For NaMnF4 (Cmmm), the pressure is varied until the lattice parameter b equals 7.122 Å within 0.030 Å. Each run is a PBEsol calculation in VASP 6.6.1. Runs are available only at the following settings: 0, 5, 10, 15 and 20 GPa.

At 10 GPa, the first result is 6.687 Å.

Status: too low. Because pressure usually shortens the lattice parameters, the search moves to 5 GPa, which yields 6.855 Å.

A straight line through the last two runs reaches the target at about -2.9 GPa. The nearest available setting is 0 GPa, which gives 7.125 Å.

The target of 7.122 Å is met within tolerance, and the search stops here.